Looking through crystals of space group P-3m1 for a given effective electron mass

Which of 12 crystals of space group P-3m1 has an effective electron mass of 0.55 mₑ, within 0.03 mₑ? We calculate the effective electron mass for one candidate at a time with PBE in Quantum ESPRESSO 7.5. The following table summarises what earlier calculations tell us about the minimum direct gap of each candidate.

| candidate | minimum direct gap (eV) |
|---|---|
| Sr2Li2Mg2O5 | 3.667 |
| Ba2SrZr3O9 | 3.424 |
| ScGa3Cu4O8 | 1.378 |
| Na2ZrWCl6 | 0.502 |
| SrMg2As2 | 1.472 |
| AlGa3Cu4O8 | 1.687 |
| AlGaCu2O4 | 1.982 |
| K2ZrWCl6 | 0.527 |
| CaCd2P2 | 0.809 |
| Rb2ZrWCl6 | 0.513 |
| Zr2HfO6 | 3.705 |
| RbLiCu2Te2 | 0.687 |

To choose the next candidate, we rely on a trend seen in earlier results for crystals of space group P-3m1: a larger minimum direct gap mostly comes with a larger effective electron mass.

ScGa3Cu4O8 goes first, with an effective electron mass of 0.50 mₑ. To bring the result up, we choose AlGa3Cu4O8, whose minimum direct gap is larger at 1.687 eV. The calculation gives 0.54 mₑ. This crystal meets the target of 0.55 mₑ within the tolerance, which ends the search after two runs.